The task: find, among 16 crystals that contain zinc, a crystal whose minimum direct gap equals 2.03 eV to within 0.10 eV. MS2 calculations in GPAW 26.7.0 handle one candidate at a time. Before these calculations, r2SCAN relaxes the crystal structures. The mean atomic mass is known beforehand for every candidate, as the table shows.

```
candidate     structure  mean atomic mass (u)
MgZnO2            P-6m2                  30.4
CaZnO2            P-6m2                  34.4
Zn4Se3S            P3m1                  66.3
K4ZnAsP             R3m                  46.8
NaZnF3             Pnma                  29.1
Zn3TeS2           I-4m2                  64.6
ZnAg2SnS4         I-42m                  66.0
Cs2ZrZn3F12        R-3m                  43.4
SrZn2P2           P-3m1                  56.1
Zn3Cd3SeS5         P3m1                  64.4
Zn2TeS               Cm                  72.6
MgZn2O3           I-4m2                  33.8
ZnCu2GeSe2S2       Fmm2                  60.9
ZnIn4CdO8         F-43m                  54.6
CaZn2O3           I-4m2                  36.5
ZnS           NiAs type                  48.7
```

Earlier results for crystals that contain zinc show that those with a higher mean atomic mass mostly have a smaller minimum direct gap. We use this to guide the choice.

First we compute K4ZnAsP and find a minimum direct gap of 1.24 eV. Since the value is too low, we choose CaZn2O3, with a lower mean atomic mass of 36.5 u, and obtain 1.55 eV. We need a lower mean atomic mass and take NaZnF3, with 29.1 u. It returns 3.99 eV. Fitting a straight line to the last two results places the target at a mean atomic mass of about 35.0 u. CaZnO2, at 34.4 u, is the closest of those left, and its result is 1.36 eV. A linear estimate from the last two results suggests a mean atomic mass of roughly 33.0 u. The closest remaining candidate is MgZn2O3 (33.8 u), which yields 1.48 eV. Too low, so we turn to a lower mean atomic mass and pick MgZnO2 (30.4 u). The result is 2.05 eV. With this the target 2.03 eV is reached, and this crystal is our answer. The search uses six runs.